I want to know at what pressure the density of Ag4Bi (Ccce) comes to 9.76 g/cm³, within 0.01 g/cm³, and I determine this from PBE calculations run in VASP. Runs are available only at 0, 0.5, 1 and 1.5 GPa.

A first calculation at 0 GPa yields 9.66 g/cm³. The value so far is too low. Since pressure raises the density, I moved to 1 GPa, which gave 9.80 g/cm³. A linear estimate from the last two points puts the target near 0.71 GPa. I ran the closest setting, 0.5 GPa, and got 9.73 g/cm³. The search ends without a match. Between the neighbouring settings 0.5 GPa and 1 GPa the result crosses 9.76 g/cm³, but neither run is within tolerance. I record 0.5 GPa as the closest, with 9.73 g/cm³, and estimate by straight-line interpolation that 9.76 g/cm³ would be reached at about 0.71 GPa.